I am looking for a crystal among 15 crystals that contain hafnium whose shear modulus is 92 GPa, give or take 3 GPa. Each candidate is calculated separately with MACE-MPA-0+D3(BJ) in MACE. Earlier calculations give the formation energy for each candidate, as follows.

\begin{tabular}{lrr}
\hline
candidate & structure & formation energy (eV/atom) \\
\hline
Hf4Si3GeO16 & P-43m & -3.0011 \\
Zr3HfO8 & R-3m & -3.5839 \\
Mg2ZrHfTi2O10 & Cm & -3.2980 \\
MgSc3HfIn3O12 & C2 & -2.7396 \\
Hf2PtS6 & C2/m & -1.2045 \\
BaHfAl2O6 & P4/mmm & -3.0821 \\
HfSn2Se6 & C2/m & -0.7022 \\
Ba3ZrHf2O9 & Cmmm & -3.5701 \\
Hf3Si3N8 & R3 & -1.2980 \\
Zr2HfSiO8 & I-4 & -3.4749 \\
HfTiSn2O8 & Imm2 & -2.6677 \\
HfSiC2 & P6\_3mc & 0.0605 \\
HfSnSe2S2 & P2/m & -0.9521 \\
KLaHf2O6 & Pmm2 & -3.5370 \\
ZrHfSiGeO8 & I-4m2 & -3.0804 \\
\hline
\end{tabular}

Earlier results for crystals that contain hafnium show that those with a higher formation energy mostly have a lower shear modulus. This relation guides the choice among the candidates. The first candidate is HfSn2Se6, with a shear modulus of 16 GPa. Since the result is below the target, I picked a crystal with a lower formation energy: Zr2HfSiO8, at -3.4749 eV/atom. It gives 32 GPa. Below the target, so next comes Zr3HfO8, whose formation energy is lower at -3.5839 eV/atom. It gives 91 GPa. This crystal meets the criterion, so I stopped after three runs.